Here is the search for a shear modulus of 83 GPa, within 2 GPa, among 9 crystals that contain strontium. Each candidate was calculated in turn with PBE in the unnamed code. From calculations done before, the formation energy of each candidate is as follows:

```
candidate           formation energy (eV/atom)
BaSrHfTiO6 (Pmm2)                        -3.21
Sr6GaN5 (P6_3/mcm)                       -0.58
Sr2MgWO6 (Fm-3m)                         -2.74
BaSrSi4 (P-3m1)                          -0.37
SrZrAg2S4 (Cmm2)                         -1.12
Sr3MgNb2O9 (P-3m1)                       -2.92
Sr2GaSbO6 (P4/mmm)                       -2.13
SrCaTi2O6 (Pmm2)                         -3.12
BaSrCa2N2Cl2 (R3m)                       -1.45
```

To choose, I relied on what earlier results show for crystals that contain strontium: where the formation energy is higher, the shear modulus is mostly lower.

Starting with SrZrAg2S4, I got a shear modulus of 20 GPa. The value was below the target. Going to a lower formation energy meant BaSrHfTiO6, at -3.21 eV/atom, which gave 82 GPa. The target is met by BaSrHfTiO6, with 82 GPa, and the search needed two runs.